**Picking out one of the crystals of space group Cm by its formation energy**

The search covers 11 crystals of space group Cm, looking for a formation energy of -0.462 eV/atom within 0.090 eV/atom, and each candidate is calculated individually with r2SCAN in VASP 6.6.1.

The candidates and their volumes per atom, as obtained in earlier calculations, are as follows:

| candidate | volume per atom (Å³) |
|---|---|
| AlIn4AsP4 | 25.054 |
| Ti3WO8 | 11.434 |
| SiGeSn | 25.512 |
| Ga2In2AsP3 | 23.443 |
| Hf2Sn2S5O3 | 19.003 |
| Ge2BiSbS5 | 24.676 |
| YSc2In3N6 | 12.626 |
| Li4Nb4SO7 | 10.377 |
| TiVW2O8 | 11.306 |
| Zr2Hf4C5N | 12.504 |
| Ti2CN | 9.831 |

For crystals of space group Cm, earlier results show that the formation energy is mostly higher where the volume per atom is larger, so the search follows that trend.

Li4Nb4SO7 was calculated first and gives a formation energy of -2.447 eV/atom.

The value falls short, so the next choice is Ga2In2AsP3, whose volume per atom of 23.443 Å³ is larger. Its result is -0.413 eV/atom.

This crystal fits the requirement, so no further candidates need to be checked.